## Matching a target effective electron mass among crystals that contain titanium

The search covers 11 crystals that contain titanium. The goal is an effective electron mass of 0.15 mₑ, within 0.02 mₑ. Each candidate is calculated in turn with WC in SIESTA. The structures were not relaxed with the method used here. They were relaxed with PBE first. Earlier calculations give the minimum direct gap for each candidate. They are listed below.

| candidate | structure | minimum direct gap (eV) |
|---|---|---|
| Sr2ZrTiO6 | P4/mmm | 2.34 |
| Ca2TiSnO6 | Pmm2 | 3.02 |
| CaTiO3 | cubic perovskite | 2.30 |
| MgTi2ZnO6 | R3 | 3.29 |
| HfTiPb2O6 | P4/mmm | 1.66 |
| Mg2HfTiO6 | Fm-3m | 1.19 |
| Ba3ZrTi2O9 | Amm2 | 3.04 |
| BaTi2SnO6 | P4mm | 2.01 |
| BaTiO3 | C222_1 | 2.12 |
| Hf3TiS8 | P-4m2 | 0.30 |
| BaSrTi2O6 | P4mm | 2.33 |

Among crystals that contain titanium, those with a larger minimum direct gap mostly have a larger effective electron mass. Earlier results show this. The search uses it.

1. The first candidate is CaTiO3. Its effective electron mass comes out at 0.53 mₑ.
2. This is above the target. A candidate with a smaller minimum direct gap is needed, and BaTi2SnO6 (2.01 eV) is chosen. It gives 0.85 mₑ.
3. The rule of thumb fails for BaTi2SnO6, since the result moved away from the target. More than the minimum direct gap plays a role. The search goes on. Since the value is too high, the search moves to a smaller minimum direct gap. For Mg2HfTiO6, with 1.19 eV, 0.28 mₑ is obtained.
4. That is too high. The next candidate has a smaller minimum direct gap. It is Hf3TiS8, at 0.30 eV, and it gives 0.16 mₑ.

Its value meets the target of 0.15 mₑ. This is the crystal that was looked for.